At which share of S replaced by Se does MoS2 (P6_3/mmc) reach a lattice parameter c of 13.02 Å, within 0.03 Å? rev-vdW-DF2 calculations in VASP answer this. Runs are possible only at 0, 25, 50, 75 and 100 %.

At 75 %: 12.84 Å. Too low, so a probe at 25 % follows and gives 12.50 Å.

Wrong direction, so the next run goes to the other side, at 100 %: 13.02 Å. The result is close enough to 13.02 Å, so the search is complete after three runs.

The table below gathers these runs in sequence.

\begin{tabular}{lr}
\hline
share replaced (\%) & c (Å) \\
\hline
75 & 12.84 \\
25 & 12.50 \\
100 & 13.02 \\
\hline
\end{tabular}